Which pressure gives ZrPtGe (half-Heusler) the wanted volume per atom

The task is to find the pressure that brings the volume per atom of ZrPtGe (half-Heusler) to 18.93 Å³ within 0.03 Å³. I use SCAN in VASP 6.6.1 for each run. The settings available to me are 0, 2, 4 and 6 GPa, and nothing in between.

I start at 6 GPa, which gives 18.53 Å³. 4 GPa is the next setting I try, because the value is too low and pressure lowers the volume per atom. It yields 18.72 Å³. The straight line through the last two runs crosses the target at about 1.8 GPa. I therefore calculate at 2 GPa, the nearest setting, which yields 18.93 Å³. I am now within the tolerance of the target and stop after three runs.